One at a time, 13 crystals that contain boron are calculated with PBEsol in VASP 6.6.1 until one has a maximum atomic spin moment of 0.7 μB, within 0.1 μB.

Earlier calculations give the density of states near the Fermi level of each candidate, as listed below.

| candidate | DOS within 0.2 eV of the Fermi level (states/eV per atom) |
|---|---|
| MnFe2PtB4 (Pm) | 0.572 |
| Fe3PtB4 (Imm2) | 0.614 |
| FeCoB (Ima2) | 0.739 |
| Fe3PtB2 (Fmm2) | 0.603 |
| MnWMoB2 (Cmmm) | 0.499 |
| Fe3CoB2 (Fmm2) | 0.718 |
| Fe2CoCuB4 (Imm2) | 0.508 |
| FePdB2 (Imma) | 0.500 |
| Fe2CoNiB2 (Fmm2) | 0.996 |
| TbNi2B2C (I4/mmm) | 1.399 |
| FeNi3B4 (Amm2) | 0.415 |
| Mn2GaB (Pmn2_1) | 0.580 |
| MnFeMo4B4 (P4/m) | 0.474 |

Among crystals that contain boron, a higher density of states near the Fermi level has mostly gone with a larger maximum atomic spin moment in earlier results. The search uses this as a guide, within crystals that contain boron. The first candidate is MnFeMo4B4, with a maximum atomic spin moment of 1.8 μB. That is too high, so next comes a crystal with a lower density of states near the Fermi level: FeNi3B4, at 0.415 states/eV per atom. It gives 0.8 μB. That result meets the target of 0.7 μB, and the search stops after two runs.